At what biaxial strain in the (0001) plane does the mean nearest-neighbour distance of Cd5Se2S3 (R3m) reach 2.5765 Å, to within 0.0010 Å? We answer this with calculations using PET-MAD-S 1.6 in UPET 0.3.1. Calculations can only be run at the following settings: 0, +1, +2 and +3 %.

The first run, at 0 %, gives 2.5661 Å. The current value is too low, and stretching a crystal usually moves its atoms apart. This points towards +1 %, where the result is 2.5732 Å. We are getting closer but have not yet reached the target. A run further on, at +2 %, gives 2.5802 Å. Between +1 % and +2 % the result passes through 2.5765 Å, but neither setting gives a value within the tolerance. The nearer one is +1 %, with 2.5732 Å. On a straight line between the two results, the target would sit at approximately +1.5 %.